At which strain along [010] under uniaxial stress does the mean nearest-neighbour distance of Zr2TiMoSe8 (P2/m) come to 2.5830 Å, within 0.0005 Å? This was answered with PBE+D3(BJ) calculations in VASP. Runs were possible only at -4.5, -3, -1.5 and 0 %.

Run 1 was made at 0 % and gave 2.5860 Å. The last value came out too high. As stretching a crystal usually moves its atoms apart, the appropriate side was clear, and -1.5 % produced 2.5827 Å. As this lay within the tolerance, the search stopped here, having used two runs.